The task is to find which of 14 crystals that contain indium has a volume per atom of 27.962 Å³, to within 0.800 Å³. The volume per atom is calculated for one candidate at a time with LDA in VASP. The mean atomic mass of each candidate is already known and is listed below.

```
candidate,structure,mean atomic mass (u)
GaIn5P6,Pm,69
GaIn6P7,R3,70
GaIn2P3,Cc,65
Zn3AlInO6,R3m,39
GaIn2N3,P3m1,57
AlIn3Sb4,Cm,107
In2SbAs,R3m,107
YInAu4,F-43m,165
In2CuAsTe2,I-4m2,104
Al2In2SbAs3,Pmm2,79
Al2Ga2In4Sb3As5,Pm,87
AlInSbP,R3m,74
GaInN2,P3m1,53
Sc5InN6,P-3m1,35
```

For crystals that contain indium, previous results indicate that the volume per atom is mostly larger where the mean atomic mass is higher. The choice of the next candidate follows this trend.

1. First candidate: GaIn5P6, giving a volume per atom of 23.901 Å³.
2. Next comes Al2Ga2In4Sb3As5, chosen for its higher mean atomic mass of 87 u because the last result was too low, and it yields 27.101 Å³.
3. The last two results, joined by a straight line, point to a mean atomic mass of about 92 u. In2CuAsTe2, with 104 u, is the closest remaining candidate and gives 28.378 Å³.

That identifies the crystal sought. The search is complete after three runs.